## IrRu3 (Imm2): finding the biaxial strain in the (100) plane that gives the wanted volume per atom

Here the goal is a volume per atom of 14.029 Å³ for IrRu3 (Imm2), within 0.020 Å³, and the setting to vary is biaxial strain in the (100) plane. All runs use CHGNet 0.3.0 in the chgnet package. As for the grid, it covers -1.6, -0.8, 0, +0.8 and +1.6 % and nothing in between, since no other settings could be run.

At 0 %, the first calculation comes out at 14.090 Å³.

The value so far is too high. Since stretching a crystal usually gives it more volume, the next setting to try is −0.8 %, which gave 14.020 Å³.

With that, the target is met within tolerance and no further runs are needed.

By interpolation between the runs, the setting for exactly 14.029 Å³ is near −0.697 %.